Target volume per atom of PbO2 (Pa-3) and the strain along [111] under uniaxial stress that yields it

We search for the strain along [111] under uniaxial stress at which the volume per atom of PbO2 (Pa-3) reaches 13.595 Å³ within 0.010 Å³, using SevenNet-0 calculations in SevenNet 0.13.0. The available settings are limited to 0, +1, +2 and +3 %.

Our starting point is 0 %, with a result of 13.564 Å³.

The current value is too low. Since stretching a crystal usually gives it more volume, the next run uses +1 % and gives 13.619 Å³.

No setting meets the tolerance. The target of 13.595 Å³ lies between the results for 0 % and +1 %, which are neighbouring settings, but neither result falls within the tolerance. The closer of the two is +1 %, with 13.619 Å³. A linear interpolation between the two results reaches the target at about +0.6 %.